The question is at which share of S replaced by Se the lattice parameter a of Cu2ZnSnS4 (I-4) reaches 5.77 Å, within 0.01 Å. Calculations with rev-vdW-DF2 in CP2K 2026.2 answer it. Runs are possible only at the following settings: 0, 25, 50, 75 and 100 %.

The first setting is 50 %. It yields 5.62 Å.

The value falls short of the target. One result does not fix the direction. A second run at 75 % yields 5.69 Å.

The last change helped but fell short. The next setting, 100 %, lies further in the same direction. It gives 5.77 Å.

This matches the target of 5.77 Å closely enough. The search ends.